Which of the films that contain niobium meets a set density of states near the Fermi level

The goal is a density of states near the Fermi level of 0.839 states/eV per atom, within 0.020 states/eV per atom, among 9 films that contain niobium. Each candidate is calculated in turn, using PBEsol in VASP.

Earlier calculations give the mean nearest-neighbour distance of each candidate, listed below.

```
candidate         crystal structure                    film  mean nearest-neighbour distance (Å)
Nb2MnCrP2(100)               Pmn2_1                   3.5 Å                               2.3449
NbSi3C4(11-20)                  R3m                   7.8 Å                               1.8610
Ti2Nb3CN4(010)                 Immm                   8.6 Å                               2.1025
NbW2Mo(010)                    Cmm2                   6.7 Å                               2.6986
Ta2NbN3(10-10)                P-62m                   4.5 Å                               2.0030
Zr3Ta5Nb2N5(100)                  –  8 Å, Nb at the surface                               2.1139
NbPt2(010)                     Immm                   5.9 Å                               2.7407
TaNb2C3(10-10)                P-3m1                  10.9 Å                               2.1157
Nb3CN2(001)                    Immm                   9.4 Å                               2.1244
```

The choice is guided by earlier results for films that contain niobium: where the mean nearest-neighbour distance is larger, the density of states near the Fermi level is mostly higher as well.

1. We start with TaNb2C3(10-10), which gives 0.381 states/eV per atom.
2. Below target, so we choose a larger mean nearest-neighbour distance. NbW2Mo(010) (2.6986 Å) gives 0.958 states/eV per atom.
3. Above target, so we choose a smaller mean nearest-neighbour distance. Nb2MnCrP2(100) (2.3449 Å) gives 0.846 states/eV per atom.

This crystal is the one sought, so the search ends after three runs.